# Effect of biaxial strain in the (111) plane on the strain normal to the plane of Ru (fcc)

At what biaxial strain in the (111) plane does the strain normal to the plane of Ru (fcc) come to -0.290 %, within 0.050 %? Calculations with r2SCAN in the unnamed plane-wave code answer this. Values exist only at -1, -0.5, +0.5 and +1 %, with no intermediate settings.

At -0.5 % the result is 0.266 %. It is known that a crystal that is stretched in a plane usually gets thinner across it. As the value obtained so far is too high, +1 % is chosen next and yields -0.520 %. A straight line through the last two runs reaches the target at about +0.56 %, and the nearest available setting, +0.5 %, gives -0.262 %. This is within the tolerance of the target, and the search ends.